Target: a shear modulus of 197.57 GPa, within 3.00 GPa. Candidates: 9 crystals with the rutile structure. Each is calculated in turn with PET-OMat-S, using UPET.

The mean nearest-neighbour distance of each candidate is known from earlier calculations and listed below.

```json
[
  {"candidate": "NiF2", "mean nearest-neighbour distance (Å)": 2.02},
  {"candidate": "CoGe2", "mean nearest-neighbour distance (Å)": 2.30},
  {"candidate": "SiO2", "mean nearest-neighbour distance (Å)": 1.77},
  {"candidate": "CoF2", "mean nearest-neighbour distance (Å)": 2.05},
  {"candidate": "MnF2", "mean nearest-neighbour distance (Å)": 2.15},
  {"candidate": "MgH2", "mean nearest-neighbour distance (Å)": 1.94},
  {"candidate": "TiO2", "mean nearest-neighbour distance (Å)": 1.96},
  {"candidate": "RuO2", "mean nearest-neighbour distance (Å)": 1.96},
  {"candidate": "FePb2", "mean nearest-neighbour distance (Å)": 2.61}
]
```

Guide: among crystals with the rutile structure, earlier results link a larger mean nearest-neighbour distance with a lower shear modulus in most cases.

1. The search starts with CoF2, which gives 36.34 GPa.
2. Too low, so next a crystal with a smaller mean nearest-neighbour distance: SiO2, at 1.77 Å. It gives 195.91 GPa.

That is the crystal we were looking for, found after two runs.